# How the share of Ca replaced by Zn controls the volume per atom of CaO (rock salt)

For CaO (rock salt), where does the volume per atom hit 11.7 Å³, to within 0.2 Å³, as we vary the share of Ca replaced by Zn? We find out with PBEsol in Quantum ESPRESSO. Keep in mind, though, that runs are possible at 0, 25, 50, 75 and 100 % and nowhere in between.

Our opening run at 75 % yields 10.7 Å³. That is too low, and from a single run we can't tell which way to move, so the second run goes at 25 %. It gives 12.6 Å³.

Following a straight line through the last two results lands us near 49 %. Running at the closest setting, 50 %, we get 11.7 Å³. So we have hit the target of 11.7 Å³ within the tolerance, and it took three runs in total.